One of 14 crystals that contain aluminium is wanted with a density of states near the Fermi level of 0.14 states/eV per atom, within 0.01 states/eV per atom. Candidates are calculated one at a time with r2SCAN, using VASP.

What earlier calculations tell us about the mean nearest-neighbour distance of the candidates is summarised in this table.

```
candidate  structure  mean nearest-neighbour distance (Å)
AlIn2AsN2      I-4m2                                2.154
Mg2AlPd        F-43m                                2.774
AlB3As2N2       P3m1                                1.766
V2AlCu          P3m1                                2.616
AlCd7         P4/mmm                                3.083
Al3Cu         P4/mmm                                2.639
TiTaNbAl5     P4/mmm                                2.790
TiAlNiRu        P4mm                                2.567
Al5Ag           C2/m                                2.808
AlAg            P2/m                                2.751
AlAuSe2          R3m                                2.438
Al3CuRu         I4mm                                2.555
AlIn2SbN2      I-4m2                                2.210
TiAlMoC        P-3m1                                2.274
```

The choice is guided by a trend seen in earlier results for crystals that contain aluminium: those with a larger mean nearest-neighbour distance mostly have a higher density of states near the Fermi level as well. First in line is Al3CuRu, with a calculated density of states near the Fermi level of 0.23 states/eV per atom. Since the value is above the target, the search moves to a crystal with a smaller mean nearest-neighbour distance, namely AlAuSe2 (2.438 Å), which gives 0.14 states/eV per atom. That is within the tolerance, so this crystal is the one the search was looking for, found after two runs.